### Screening sheets that contain zirconium for a specified ionisation energy

This entry documents a search among 12 sheets that contain zirconium for an ionisation energy of 5.032 eV (tolerance 0.050 eV), evaluating candidates individually with HSE06 in VASP 6.6.1. The geometries used here were obtained from an earlier relaxation with PBE. For reference, the band gaps of the candidates, taken from earlier calculations, are as follows.

| candidate | band gap (eV) |
|---|---|
| ZrHfSeS3 | 1.661 |
| ZrSe2 | 1.196 |
| ZrHfSnSe6 | 0.770 |
| Zr2TiSe2S4 | 1.184 |
| ZrS2 | 2.021 |
| ZrTiPtS6 | 1.691 |
| ZrTiSnS6 | 1.302 |
| ZrHfTiSe6 | 0.896 |
| Zr2PtSnS8 | 1.742 |
| Zr3SnS8 | 0.890 |
| Zr3HfTe4Se4 | 0.221 |
| ZrSn3Se8 | 0.885 |

Earlier results for sheets that contain zirconium show that those with a larger band gap mostly have a higher ionisation energy. This guides the choice of the next candidate.

The first calculation, for Zr2PtSnS8, yields 7.014 eV.

To bring the result down, a crystal with a smaller band gap is chosen, namely Zr3HfTe4Se4 at 0.221 eV, and it yields 5.040 eV.

The result is close enough to 5.032 eV, so this is the crystal that was looked for. The search took two runs.